The aim is to find, among 16 crystals of space group P2/m, one with a density of 5.603 g/cm³, within 0.300 g/cm³. Candidates are calculated one at a time with PET-OMat-S in UPET.

For every candidate, the mean atomic mass is known in advance:

```
candidate    mean atomic mass (u)
Ti3NbO8                      30.4
HfV3O8                       38.3
Ti2NbCo4Ag                   66.5
Ni3AuSn4                    106.0
TiTaAl4                      56.1
CoNi2Pt3                    126.9
CoPt2RuSi8                   64.6
Fe5CoNi4                     57.3
TiNbN2                       42.2
FeCoPd2                      81.9
AgAu3Sb                     164.1
Ca3Mg3N4                     24.9
TiNbCu2                      67.0
ZrHf5N6                      89.0
Sc4FeCo3Rh4                  68.7
ScAl2In3N6                   44.0
```

Guiding the choice here is a trend from earlier results for crystals of space group P2/m, in which a higher mean atomic mass mostly comes with a higher density. The first candidate is Ni3AuSn4, with a density of 9.335 g/cm³. Too high. Next comes CoPt2RuSi8, whose mean atomic mass is lower at 64.6 u, and it gives 7.097 g/cm³. Drawing a straight line through the last two results points to a mean atomic mass of about 37.0 u. HfV3O8, with 38.3 u, is nearest among those left and gives 5.816 g/cm³. At 5.816 g/cm³, HfV3O8 meets the target. In total, three runs were made.